The aim is to determine the biaxial strain in the (0001) plane for which Ga4SeS3 (P3m1) attains a density of 4.057 g/cm³, within a tolerance of 0.010 g/cm³. The calculations are carried out in GPAW 26.7.0 with PBE+D3(BJ). Calculations are available only at the following settings: 0, +1.2, +2.4 and +3.6 %.

Starting at 0 %, the value obtained is 4.196 g/cm³.

So far the result is too high. It is known that stretching a crystal usually lowers its density. The search therefore moves to +2.4 %, which yields 4.057 g/cm³. The result is within the tolerance, so no further run is needed. In total, two runs were made.